# Choice of biaxial strain in the (010) plane for a target volume per atom in Te2H3C4NO (P-1)

Problem: at which biaxial strain in the (010) plane does the volume per atom of Te2H3C4NO (P-1) reach 14.92 Å³, within 0.04 Å³? Calculations with rVV10 in the unnamed plane-wave code answer this. Runs can be carried out at -3, -1.5, 0 and +1.5 % and at no other setting.

Starting at 0 % gives 14.64 Å³. The value so far is too low. Since stretching a crystal usually gives it more volume, the next run uses +1.5 %. It gives 14.90 Å³. This meets the target 14.92 Å³ within the tolerance. The search ends, having taken two runs.